**In2Ge2O7 (C2/m): finding the strain along [010] under uniaxial stress that gives the wanted volume per atom**

At what strain along [010] under uniaxial stress does the volume per atom of In2Ge2O7 (C2/m) reach 13.57 Å³, within 0.01 Å³? We answer this with PET-OMat-S calculations in UPET. Keep the available settings in mind. They are -2, -1, 0, +1 and +2 %, and nothing in between.

The first run, at -1 %, gives 13.44 Å³. With the value too low, we look to what we know: stretching a crystal usually gives it more volume. This points to +1 %, which gives 13.53 Å³.

From the last two runs, a linear estimate puts the target at about +1.9 %. We take +2 %, the closest available. It gives 13.58 Å³. That falls within the tolerance. We are done after three runs.

All the runs above are gathered in the next table. The order is the order in which they were run.

```
strain (%)	volume per atom (Å³)
-1	13.44
1	13.53
2	13.58
```